It was to be found at which biaxial strain in the (001) plane the volume per atom of CoSi2 (fluorite) comes to 12.925 Å³, within 0.030 Å³. For this, calculations were run with PBEsol in GPAW. The answer has to be looked for among -3, -1.5, 0, +1.5 and +3 %, since runs are possible at these settings only.

The first run, at -1.5 %, gave 12.457 Å³. Because the result so far was too low and stretching a crystal usually gives it more volume, 0 % was chosen next. It gave 12.594 Å³.

A linear estimate from the last two runs puts the target at about +3.6 %, so the nearest setting available, +3 %, was used next. It gave 12.932 Å³. This lies within the tolerance, and the search was stopped after three runs.